**Minimum direct gap of Al3B5N8 (Amm2) as a function of pressure**

The runs below seek the pressure at which Al3B5N8 (Amm2) has a minimum direct gap of 2.601 eV, within 0.006 eV. All of them were carried out with rev-vdW-DF2 in Quantum ESPRESSO. The settings available for runs are 0, 2, 4 and 6 GPa, and each run uses exactly one of them.

A first calculation at 0 GPa returns 2.521 eV. The search began at one end of the settings, where the result turned out too low. Only one direction was left open after that, and the following run, at 2 GPa, gave 2.589 eV.

Since the last change helped but did not go far enough, the next calculation is placed at 6 GPa, beyond the previous setting. It gives 2.620 eV. Drawing a straight line through the two most recent results puts the target at about 3.5 GPa. The closest setting that can be used is 4 GPa, which gives 2.619 eV. No available setting gives a result within the tolerance of the target. The two neighbouring settings 2 GPa and 4 GPa bracket 2.601 eV, and the closer of them, 2 GPa, gives 2.589 eV. A straight line between their results would reach the target at about 2.8 GPa.